Here the target is a band gap of 2.010 eV for AlInAsP (P3m1), within 0.008 eV, and the quantity we vary is the biaxial strain in the (0001) plane. Calculations are done with HSE06@PBE in GPAW 26.7.0. The crystal structures had been relaxed with PBEsol before these calculations. Keep in mind that calculations are available only at -0.75, 0, +0.75 and +1.5 %, so the answer has to be one of these settings.

We start at 0 % and obtain 1.974 eV. The result falls short of the target. A second point is needed to see the trend, and at +0.75 % we find 1.923 eV. Drawing a straight line through the last two results, we expect the target at about −0.53 %. The nearest setting we can use is −0.75 %, and it gives 2.005 eV. This is within the tolerance, so the search stops here.